For WMoSe4 (single layer), the biaxial strain in its plane is varied until the band gap equals 1.35 eV within 0.02 eV. Each run is a PBE calculation in GPAW. The crystal structures were relaxed beforehand with a different method, r2SCAN. Calculations can be carried out for 0, +1, +2 and +3 % only, and at no other setting.

A first calculation at 0 % returns 1.45 eV. The extreme setting used first gave a value above the target, so the search continues on one side only, with +1 %. The result is 1.36 eV. This satisfies the tolerance, so no further runs are needed. Total: two runs.